Biaxial strain in the (010) plane as a control on the minimum direct gap of K2HBrO (P2_1/m)

The question here concerns K2HBrO (P2_1/m): for what biaxial strain in the (010) plane is its minimum direct gap equal to 4.171 eV, within 0.008 eV? I address it with r2SCAN+rVV10, as implemented in VASP 6.6.1. The geometries come from an earlier relaxation with PBEsol. Calculations are available only at the following settings: -1.6, -0.8, 0, +0.8 and +1.6 %.

The first run, at 0 %, gives 4.213 eV.

The result exceeds the target. To learn which way to proceed, I ran a second calculation at -0.8 %, with the result 4.251 eV.

Drawing a straight line through the two most recent points, I expect the target at about +0.88 %. The nearest setting I can use is +0.8 %, giving 4.175 eV.

That is close enough to 4.171 eV, and the search is complete.